Which of the 13 crystals of space group Imma has a mean nearest-neighbour distance of 2.5453 Å? A result within 0.0400 Å is accepted, and the mean nearest-neighbour distance is obtained for each candidate separately from SevenNet-l3i5 calculations in SevenNet 0.13.0. Values of mean atomic mass, already available for all candidates, are listed here.

\begin{tabular}{lr}
\hline
candidate & mean atomic mass (u) \\
\hline
AlInO3 & 38.0 \\
SrRuO3 & 47.3 \\
MgGaInO4 & 39.0 \\
BaPbO3 & 78.5 \\
Si2GeN4 & 26.4 \\
TaCoIr & 144.0 \\
LaZn2 & 89.9 \\
YAlO3 & 32.8 \\
SrAg2 & 101.1 \\
LaAg2 & 118.2 \\
NaSnS2 & 51.5 \\
CaTiO3 & 27.2 \\
CoRh & 80.9 \\
\hline
\end{tabular}

For crystals of space group Imma, earlier results indicate that the mean nearest-neighbour distance is mostly larger where the mean atomic mass is higher. This trend is used in choosing the next candidate.

For Si2GeN4, taken first, the mean nearest-neighbour distance comes out as 1.8382 Å.

Since the result falls short of the target, the next candidate should have a higher mean atomic mass. LaZn2 is chosen (89.9 u), and 2.8418 Å is obtained.

A straight line through the last two results puts the target at a mean atomic mass of about 71.1 u. Of the remaining candidates, BaPbO3 comes nearest (78.5 u), and it gives 2.3104 Å.

A straight-line estimate gives a mean atomic mass of approximately 83.5 u for the target. Of the candidates left, CoRh lies nearest, at 80.9 u, and a value of 2.5769 Å is found.

The crystal sought has thus been found, after four runs.